### Crystals of space group P2/m that contain arsenic: screening by formation energy

Which of these 9 crystals of space group P2/m that contain arsenic reaches a formation energy of -0.2828 eV/atom within 0.0200 eV/atom? Running them in turn with PET-MAD-S 1.6 in UPET.

Mean atomic mass is already known for every candidate. Listed below.

| candidate | mean atomic mass (u) |
|---|---|
| CaZn2AsP | 55 |
| RuOsAs4 | 98 |
| ZnGaHgAs2 | 97 |
| Mg3SbAs | 54 |
| In3SbAs2 | 103 |
| Ga3SbAs2 | 80 |
| ZnGaAgAs2 | 79 |
| Na2LiAs3S6 | 39 |
| Al3SbAs2 | 59 |

We pick using a trend seen before in crystals of space group P2/m that contain arsenic. Those with a higher mean atomic mass mostly have a higher formation energy. The trend is not assumed beyond crystals of space group P2/m that contain arsenic.

Mg3SbAs first. Result: -0.6083 eV/atom. This is below the target, so a crystal with a higher mean atomic mass is next: Ga3SbAs2, with 80 u. It gives 0.0252 eV/atom. Too high. Next comes CaZn2AsP, whose mean atomic mass is lower at 55 u. Its result is -0.5027 eV/atom. Linear estimate: mean atomic mass near 65 u. Nearest remaining candidate is Al3SbAs2, at 59 u. Got -0.1276 eV/atom. Search stopped. The results so far and the search rule say the wanted crystal should have a mean atomic mass between 55 u and 59 u. No untried candidate falls in that range. Closest result: Al3SbAs2, with -0.1276 eV/atom.